**Search among crystals of space group P1 for a given effective electron mass**

Among 12 crystals of space group P1, one with an effective electron mass of 0.179 mₑ (within 0.020 mₑ) is sought. Candidates are calculated one after the other with r2SCAN in the unnamed plane-wave code.

Earlier calculations provide band gap for all candidates, as summarised below.

<table>
<tr><th>candidate</th><th>band gap (eV)</th></tr>
<tr><td>GaAg2BTeSe3</td><td>1.250</td></tr>
<tr><td>Ge3Se5O</td><td>1.345</td></tr>
<tr><td>Zn2HgSe3</td><td>0.653</td></tr>
<tr><td>Y5In3O12</td><td>3.750</td></tr>
<tr><td>AlGaIn2Se4S2</td><td>0.515</td></tr>
<tr><td>Si2GeSnO8</td><td>3.919</td></tr>
<tr><td>AlGaIn4As4P2</td><td>0.836</td></tr>
<tr><td>MgZnSn6O8</td><td>1.435</td></tr>
<tr><td>YSc2Al2InN6</td><td>2.917</td></tr>
<tr><td>AlGaIn2SeS5</td><td>1.186</td></tr>
<tr><td>Al2GaInSbP3</td><td>1.067</td></tr>
<tr><td>Y2Al2GaInN6</td><td>2.813</td></tr>
</table>

Earlier results for crystals of space group P1 indicate that those with a larger band gap mostly have a larger effective electron mass, and the choice was guided by this. The first candidate is Y2Al2GaInN6, for which an effective electron mass of 0.395 mₑ is obtained. This is too high, so a crystal with a smaller band gap is taken next: MgZnSn6O8, with a band gap of 1.435 eV. It gives 0.509 mₑ. With MgZnSn6O8, the value moved away from the target, which the rule of thumb did not predict. Band gap therefore does not account for everything, and more candidates are tried. As the result is above the target, AlGaIn2Se4S2 was chosen next for its smaller band gap (0.515 eV). This gives 0.071 mₑ. A straight line through the last two results puts the target at a band gap of about 0.742 eV. Of the remaining candidates, Zn2HgSe3 comes nearest (0.653 eV), and it gives 0.160 mₑ. For Zn2HgSe3, 0.160 mₑ is obtained, close enough to 0.179 mₑ, so the search ends after four runs.